Runs with PBE in Quantum ESPRESSO are used to find the biaxial strain in the (001) plane at which ScVSi2 (Pmn2_1) reaches a strain normal to the plane of -0.567 %. A deviation of up to 0.100 % is accepted. Calculations are available only at -2, -1, +1 and +2 %.

Run 1 is at -1 % and gives 0.612 %. A result that is too high calls for a change of setting. The change is chosen because a crystal that is stretched in a plane usually gets thinner across it. +2 % is taken next. It yields -1.133 %. A linear estimate gives about +1.0 %. The run is made at +1 %, as close as the settings allow. The result is -0.571 %. The result matches the target of -0.567 % within the tolerance. No further run is needed.